**Identifying a crystal among crystals of space group P6_3/mmc with a required volume per atom**

Among 11 crystals of space group P6_3/mmc, a crystal with a volume per atom of 11.129 Å³, within 0.700 Å³, is sought. The candidates are calculated individually with MACE-MPA-0 in MACE. The table below gives the known mean atomic mass for every candidate.

| candidate | mean atomic mass (u) |
|---|---|
| Zn4GaInO7 | 43 |
| Ba3Ta2SnO9 | 69 |
| YbC6 | 35 |
| CsNiI3 | 114 |
| Zr2SeC | 68 |
| Fe3Si | 49 |
| ScHf3 | 145 |
| Sc3GeC2 | 39 |
| Na2CdSn | 69 |
| VP | 41 |
| Ba3Ta2PbO9 | 75 |

Earlier results for crystals of space group P6_3/mmc show that those with a higher mean atomic mass mostly also have a larger volume per atom. This relation guides the choice of the next candidate.

1. The first result, for Ba3Ta2PbO9, is 17.346 Å³.
2. The value lies above the target. Moving to a lower mean atomic mass, the next choice is Fe3Si (mean atomic mass: 49 u), with the result 11.125 Å³.

This crystal therefore meets the requirement, and the search concludes after two runs.